This search concerns Al4C3 (R-3m). We want its volume per atom to come to 11.35 Å³, within 0.03 Å³, by choosing the biaxial strain in the (0001) plane. Each setting is calculated with PET-OMat-S in UPET. Settings in between cannot be run. The allowed settings are -1.6, -0.8, 0, +0.8 and +1.6 %.

We start at 0 %. The result is 11.66 Å³. The last result was too high. The next step follows from the fact that stretching a crystal usually gives it more volume. We therefore try -0.8 %. The run gives 11.49 Å³.

A straight line through the last two runs reaches the target at about -1.46 %. The nearest available setting is -1.6 %. It gives 11.33 Å³. This result matches 11.35 Å³ within the tolerance. So the search is complete.